Calculations with PBE+D4 in the unnamed code are used to find the biaxial strain in the (001) plane for which AlIn2BN4 (I-4) attains a minimum direct gap of 1.38 eV, to within 0.02 eV. The settings considered here are restricted to -2, -1, 0, +1 and +2 %.

An initial run is made at 0 % and results in 1.48 eV. This value is too high, and a single run does not show in which direction to proceed, so a second run is made at +2 %. It gives 1.28 eV. A straight line through the last two runs reaches the target at about +1.0 %. The nearest available setting, +1 %, gives 1.38 eV. This lies within the tolerance, and the search was concluded after three runs.